Among 10 crystals of two elements, a crystal with a transverse speed of sound of 2.955 km/s, within 0.090 km/s, is sought. Each transverse speed of sound comes from a PET-MAD-S 1.6 calculation in UPET, done one candidate after another.

The table below lists the mean nearest-neighbour distance of each candidate, taken from earlier calculations.

```
candidate,structure,mean nearest-neighbour distance (Å)
Ge4C,I-4m2,2.241
CuH2,rutile,1.694
SrLa,WC type,3.884
TaN,WC type,2.222
AlN,zinc blende,1.892
ZnTe,P6_422,2.693
Nb3W,Fm-3m,2.836
Al2Au,antifluorite,2.610
TaNb,P4/nmm,2.867
V5Sn,Cmmm,2.550
```

For crystals of two elements, earlier results indicate that the transverse speed of sound is mostly lower where the mean nearest-neighbour distance is larger, which informs the choice of candidate.

The search begins with ZnTe, which gives 2.224 km/s.

Since the result is too low, V5Sn is chosen for its smaller mean nearest-neighbour distance (2.550 Å). It gives 3.050 km/s.

Using a straight line through the last two results, the target mean nearest-neighbour distance is about 2.566 Å. Among the remaining candidates Al2Au is closest, at 2.610 Å, and yields 2.252 km/s.

Across three runs, the search did not find the wanted crystal. Going by the results and the guiding rule, its mean nearest-neighbour distance ought to be between 2.550 Å and 2.610 Å. None of the untried candidates is in that range. The closest result came from V5Sn, at 3.050 km/s.